We look for the biaxial strain in the (100) plane that brings the minimum direct gap of BaCaTi2O6 (Pmm2) to 4.30 eV, within 0.04 eV, calculating each setting with PBE0+SOC in the unnamed plane-wave code. Before these calculations, the structures were relaxed with HSE06. Only the settings -2.4, -1.2, 0, +1.2 and +2.4 % are available, so the search is limited to these values.

We start at 0 % and get 4.73 eV.
That is too high. One run does not show which way to go, so a second run follows at +1.2 %. It gives 4.94 eV.
Following a straight line through the two latest results, the target should lie near -2.5 %. The run at -2.4 %, the nearest setting, gives 4.31 eV.
The result matches the target within the tolerance, so we stop here.